This page tracks a search through 9 crystals of space group Immm for a density of 10.679 g/cm³ within 0.100 g/cm³, with each candidate calculated separately in SevenNet 0.13.0 at the SevenNet-l3i5 level. The mean atomic mass is already known for every candidate and is listed below.

```
candidate  mean atomic mass (u)
Ca2CuO3                    31.9
Hf3Ti2N5                   70.1
Sr2PdO3                    54.9
HfV3O8                     38.3
KNa2Cl3                    31.9
Fe2MoB4                    35.8
Sr2CuO3                    47.8
Ti2CrN3                    31.6
Mg2CuO3                    26.7
```

To pick candidates, we rely on what earlier results for crystals of space group Immm show: those with a higher mean atomic mass mostly also have a higher density. A first calculation for Ca2CuO3 gives a density of 4.143 g/cm³. Because the result is too low, we choose Hf3Ti2N5 next, whose mean atomic mass of 70.1 u is higher. Its value is 10.614 g/cm³. Since the result agrees with the target value, 10.679 g/cm³, within the tolerance, this is the crystal we wanted.